Finding the biaxial strain in the (0001) plane at which MgCdTe2 (P3m1) reaches a set band gap

For MgCdTe2 (P3m1), find the biaxial strain in the (0001) plane at which the band gap comes to 1.249 eV within 0.005 eV. Each run is a calculation with WC in Quantum ESPRESSO. All structures come from an earlier relaxation with PBEsol, a different method. Runs can be done only at -1.5, -0.75, 0, +0.75 and +1.5 %.

At 0 %, the first run gives 1.270 eV. Too high so far. A second run at -1.5 %, needed to see the direction, gives 1.291 eV. A straight line through the last two runs reaches the target at about +1.50 %. The nearest available setting is +1.5 %, which gives 1.185 eV. The target lies between the results at 0 % and +1.5 %, so +0.75 %, between the two, comes next and gives 1.246 eV. Here the result meets the target of 1.249 eV within the tolerance, and the search is finished. Exactly 1.249 eV would lie near +0.656 %, interpolated between the runs.